Among 15 films that contain germanium, one with a surface energy of 0.624 J/m², within 0.060 J/m², is sought. Calculations use MACE-MPA-0+D3(BJ) in MACE 0.3.16, one candidate per run.

Earlier calculations provide the following mean nearest-neighbour distances for the candidates.

| candidate | crystal structure | film | mean nearest-neighbour distance (Å) |
|---|---|---|---|
| ThGeO4(001) | I4_1/a | 8.6 Å | 1.8759 |
| Cu2GeSe3(010) | Cc | 11.9 Å | 2.3728 |
| GeSnO4(110) | I4_1md | 9.4 Å | 1.9051 |
| ZnGeN2(11-20) | R3m | 4.8 Å | 1.8385 |
| Ge2SiN4(010) | P2_1/m | 7.6 Å | 1.7411 |
| SiGeN2O(001) | P2_1 | 19.2 Å | 1.7032 |
| SiGe2Sn3C6(010) | Cm | 10.2 Å | 1.9701 |
| SiGeO4(010) | Cmmm | 9.2 Å | 1.8117 |
| MgGeO3(100) | C2/m | 10.7 Å | 1.8790 |
| Si3Ge6SnPb2(10-10) | P31m | 6.2 Å | 2.4670 |
| MgGeN2(100) | Pna2_1 | 8.3 Å | 1.8700 |
| TiGe2O6(001) | C2 | 5.8 Å | 1.7385 |
| Al4GeO8(001) | C2/m | 15.1 Å | 1.7940 |
| Ge2SnN4(010) | P2_1/m | 6.4 Å | 1.8294 |
| Cs2GeI6(111) | Fm-3m | 13.1 Å | 3.0652 |

Earlier results for films that contain germanium show that those with a larger mean nearest-neighbour distance mostly have a lower surface energy. This guides the choice of the next candidate.

1. Candidate one, SiGeN2O(001), yields 1.641 J/m².
2. Cu2GeSe3(010) follows, chosen for its larger mean nearest-neighbour distance of 2.3728 Å. Result: 0.642 J/m².

That meets the target within the tolerance. This crystal is the one sought, and the search ends here.